## Sifting through crystals that contain germanium for a given minimum direct gap

There are 14 crystals that contain germanium to choose from, and the target is a minimum direct gap of 1.44 eV, within 0.10 eV. Each candidate gets its own LDA calculation in SIESTA 5.4.2.

The table below lists the volume per atom of each candidate, taken from earlier calculations.

| candidate | structure | volume per atom (Å³) |
|---|---|---|
| Ge2BiSbTe5 | P3m1 | 29.10 |
| ZnCdGeO4 | Imma | 11.40 |
| CaAg2GeO4 | I-42m | 14.62 |
| Si7Ge | P-4m2 | 20.23 |
| TiGeO4 | P-4m2 | 9.45 |
| Ti2SiGeO8 | I-4m2 | 9.87 |
| NaLiTa2Ge2O10 | C2 | 11.97 |
| MgGeO2 | Amm2 | 11.37 |
| GeBi2Te4 | R-3m | 31.22 |
| SrGaGeH | P3m1 | 18.09 |
| ZrGeO4 | P-4m2 | 10.35 |
| MgGe2SnN4 | Cm | 13.22 |
| Si3Ge2 | Imm2 | 20.85 |
| Hf2Zn2GeO8 | C2/m | 11.39 |

A useful pattern holds for crystals that contain germanium in earlier results: a larger volume per atom mostly comes with a smaller minimum direct gap.

The search starts with Ti2SiGeO8, which gives 2.90 eV. Above the target, then. Next in line is Si7Ge, chosen for its larger volume per atom of 20.23 Å³, and it gives 0.57 eV. By a linear estimate from the last two results, the target lies near a volume per atom of 16.36 Å³. The closest remaining candidate is SrGaGeH, at 18.09 Å³, which yields 0.36 eV. The result for SrGaGeH moved away from the target, against the rule of thumb, so volume per atom is not all that counts. The search goes on. Since the value is below the target, Hf2Zn2GeO8 follows, its volume per atom of 11.39 Å³ being smaller. It returns 2.80 eV. The last two points suggest, along a straight line, a volume per atom near 15.12 Å³. Among those left, CaAg2GeO4 is closest at 14.62 Å³, and its result is 0.35 eV. Joining the last two results with a straight line points to a volume per atom of roughly 13.18 Å³. That makes MgGe2SnN4, with 13.22 Å³, the next choice. It returns 1.42 eV. That matches the target of 1.44 eV, so this crystal is the one sought.